The task is to determine the pressure that brings the lattice parameter a of SnTe (CsCl type) to 3.8481 Å ± 0.0100 Å, by calculations with r2SCAN in VASP. The accessible settings are limited to 0, 2, 4 and 8 GPa.

Run one is made at 0 GPa and gives 3.8829 Å. So far the result is too high. It is known that pressure usually shortens the lattice parameters. The search therefore moves to 2 GPa, which gives 3.8292 Å. No available setting reaches the target of 3.8481 Å within the tolerance. It lies between the results for the neighbouring settings 0 GPa and 2 GPa. The closer of these is 2 GPa, which gives 3.8292 Å. By linear interpolation, the target would be reached at about 1.3 GPa.